**A search among crystals that contain calcium for a chosen Young's modulus**

rev-vdW-DF2 calculations in CP2K, done one candidate at a time, are used to find which of 9 crystals that contain calcium has a Young's modulus within 5.00 GPa of 117.83 GPa.

The following table collects the volume per atom of the candidates, as obtained in earlier calculations.

```json
[
  {"candidate": "CaGeO3 (cubic perovskite)", "volume per atom (Å³)": 10.9},
  {"candidate": "CaAl2 (cubic Laves)", "volume per atom (Å³)": 21.4},
  {"candidate": "CaO (rock salt)", "volume per atom (Å³)": 14.0},
  {"candidate": "Ca3Te2Se (P-6m2)", "volume per atom (Å³)": 30.4},
  {"candidate": "SrCaAsCl (Pmmm)", "volume per atom (Å³)": 28.7},
  {"candidate": "CaHfAs2 (R-3m)", "volume per atom (Å³)": 22.8},
  {"candidate": "Rb2Ca2BrCl5 (Cmmm)", "volume per atom (Å³)": 31.7},
  {"candidate": "CaYSbS (P4/mmm)", "volume per atom (Å³)": 26.9},
  {"candidate": "CaTe (rock salt)", "volume per atom (Å³)": 32.1}
]
```

Earlier results for crystals that contain calcium show that those with a larger volume per atom mostly have a lower Young's modulus, and we use this to guide the choice. CaGeO3 is the first candidate. Its result is 285.84 GPa. This is too high, so we move to a crystal with a larger volume per atom: CaYSbS, with 26.9 Å³. It gives 96.80 GPa. A linear estimate from the last two results places the target near a volume per atom of 25.1 Å³. The nearest remaining candidate is CaHfAs2 (22.8 Å³), which yields 124.19 GPa. After three runs, we stop the search without having found the crystal we were looking for. The rule we followed, together with the values obtained so far, places the wanted volume per atom between 22.8 Å³ and 26.9 Å³. No candidate left on the list lies in that interval. The nearest value we obtained was 124.19 GPa, for CaHfAs2.